At which pressure does the lattice parameter a of Al2GaAs3 (Cmcm) come to 4.2535 Å, within 0.0100 Å? This question is addressed by PBE calculations performed with GPAW. The search is restricted to the discrete settings 0, 2, 4, 6 and 8 GPa.

A first run is performed at 0 GPa and gives 4.3100 Å. The result to date is too high. It is established that pressure usually shortens the lattice parameters, so the search continues with 2 GPa, for which a value of 4.2573 Å is obtained. The result agrees with 4.2535 Å to within the tolerance, so the search ends here, after two runs in total.